Runs with PBEsol in GPAW 26.7.0 are used to find the pressure at which BaSrHfTiO6 (F-43m) reaches a volume per atom of 12.551 Å³. A deviation of up to 0.060 Å³ is accepted. Calculations are available only at 0, 5, 10, 15 and 20 GPa.

Run 1 is at 0 GPa and gives 13.183 Å³. A result that is too high calls for a change of setting. The change is chosen because pressure lowers the volume per atom. 5 GPa is taken next. It yields 12.839 Å³.

A linear estimate gives about 9.2 GPa. The run is made at 10 GPa, as close as the settings allow. The result is 12.537 Å³. With 12.537 Å³, the run at 10 GPa is within the tolerance. The search ends here.

For reference, the following table gives every run in the order in which it was made.

| pressure (GPa) | volume per atom (Å³) |
|---|---|
| 0 | 13.183 |
| 5 | 12.839 |
| 10 | 12.537 |